### The ionisation energy of sheets that contain magnesium: a screening

Which of 12 sheets that contain magnesium has an ionisation energy of 7.06 eV, within 0.07 eV? We calculate the ionisation energy with PBE+D3(BJ) in GPAW, one candidate at a time. The table below lists the mean nearest-neighbour distance of every candidate, taken from earlier calculations.

| candidate | form | mean nearest-neighbour distance (Å) |
|---|---|---|
| MgCdCl4 | single layer | 2.540 |
| CaMg2Cl6 | 2 layers | 2.527 |
| CaMg2I6 | 2 layers | 2.944 |
| Mg2ZnCl6 | 2 layers | 2.485 |
| MgZnBr4 | single layer | 2.642 |
| MgBr2 | 2 layers | 2.674 |
| MgI2 | 3 layers | 2.914 |
| MgZnCl4 | single layer | 2.480 |
| MgGeBr6 | 2 layers | 2.534 |
| MgCl2 | 4 layers | 2.502 |
| CaMgCl4 | 2 layers | 2.554 |
| MgCdBr2Cl2 | single layer | 2.600 |

Earlier results for sheets that contain magnesium guide the search. In these crystals, the ionisation energy is mostly lower when the mean nearest-neighbour distance is larger. The first candidate, CaMg2Cl6, gives 8.12 eV. The result lies above the target. We therefore turn to MgI2, whose mean nearest-neighbour distance of 2.914 Å is larger, and obtain 6.33 eV. Too low, so we pick a crystal with a smaller mean nearest-neighbour distance, namely MgZnBr4 at 2.642 Å. It yields 7.13 eV. This crystal is therefore the one the search looks for.